At which strain along a shortest lattice vector under uniaxial stress does the band gap of W3SeS5 (single layer) come to 2.296 eV, within 0.010 eV? This is determined from GLLB-SC calculations carried out in GPAW. Prior to these calculations, all structures were relaxed with r2SCAN. Only the settings 0, +0.75, +1.5 and +2.25 % are accessible to the calculations.

The search begins at 0 %, where the value is 2.354 eV.

The search began at an extreme of the available settings. The value obtained there was too high, which leaves only settings on one side. Of these, +0.75 % is taken next and gives 2.299 eV.

At +0.75 %, the value of 2.299 eV falls within the tolerance, which concludes the search after two runs.